The task is to find, among 11 crystals of space group P4mm, one with a mean nearest-neighbour distance of 2.877 Å within 0.040 Å. Each candidate is calculated in turn with PBEsol in GPAW 26.7.0.

Known in advance is the mean atomic mass of every candidate:

```
candidate	mean atomic mass (u)
Nb2CuAg	89
CaMn2AlBi4	127
TiVMnFe	52
SrMgTi2O6	30
ScTaZnPt	122
TiTaCo9W	79
LiScZn4Ge4	60
WSO6	39
Ba2HfTiO6	60
LiGa3Hg3Bi	128
BaSn2AsP	96
```

Among crystals of space group P4mm, a higher mean atomic mass has mostly gone with a larger mean nearest-neighbour distance in earlier results, so the search uses this as a guide.

The search begins with SrMgTi2O6, which gives 1.950 Å.

Since the value is too low, the search moves to a higher mean atomic mass. The choice is BaSn2AsP (96 u), which gives 2.779 Å.

To bring the value up, CaMn2AlBi4 is taken next, since its mean atomic mass is higher (127 u). The result is 2.883 Å.

Since this result meets the target within the tolerance, this crystal is the answer.